## Screening crystals that contain zinc for a set effective hole mass

This search runs through 9 crystals that contain zinc, one mBJ calculation in VASP 6.6.1 at a time, until an effective hole mass of 0.58 mₑ, within 0.05 mₑ, turns up. A prior relaxation with r2SCAN fixes the crystal structures used here. From earlier calculations, the band gap of each candidate is known. The values are as follows.

| candidate | structure | band gap (eV) |
|---|---|---|
| MgZnCdO3 | P1 | 2.789 |
| MgZn5Cd2O8 | Pm | 2.163 |
| Zn3CdO4 | Pm | 2.079 |
| ZnCd2HgS4 | Pm | 1.950 |
| Mg7ZnO8 | P2/m | 5.747 |
| Zn6Al3GaO12 | Cm | 3.146 |
| MgZn4O5 | P6_3mc | 2.896 |
| Sc2ZnS4 | spinel | 1.677 |
| MgZnGeS4 | Imma | 0.896 |

In earlier results for crystals that contain zinc, candidates whose band gap is larger mostly have an effective hole mass that is larger. This guides which one the search tries.

The first candidate is Mg7ZnO8, and its effective hole mass comes out at 2.67 mₑ.

That is too high, so we pick a crystal with a smaller band gap: Sc2ZnS4, with 1.677 eV. It gives 0.60 mₑ.

This crystal fits the target, and the search finishes after two runs.